In this example we had 14 crystals that contain oxygen and wanted to find one with an elastic constant C12 of 61 GPa, within 4 GPa. We calculated the elastic constant C12 with MACE-MPA-0 in MACE, one candidate at a time. The volume per atom of each candidate was already known from earlier calculations. We listed these values in the table below.

```
candidate   structure  volume per atom (Å³)
Cs2Zn3N2O      P6/mmm                 29.34
NbAlO4          P-4m2                 10.22
AlGaBi2O6          R3                 12.10
LaSc3O6          P3m1                 12.62
LuGaIn2O6       P-6m2                 13.18
CoCuIr4O8       F-43m                 11.73
Cs6I4O           R-3c                 51.53
La2YSc3O9        P3m1                 13.39
GaCuO2          P-6m2                 11.57
Ba3ZrTi2O9      P-3m1                 13.83
YInO3             R3c                 14.12
VO2            rutile                 10.34
In3BiO6            R3                 14.08
TiGe2SnO6         R3m                 13.44
```

Our choice was guided by earlier results for crystals that contain oxygen. In those, a larger volume per atom had mostly come with a lower elastic constant C12.

As the first candidate we took VO2. The result was 167 GPa.

We were above the target. Following the rule of thumb, we tried Cs2Zn3N2O, whose volume per atom of 29.34 Å³ is larger. The result was 62 GPa.

That was close enough, and we had found the crystal we were after.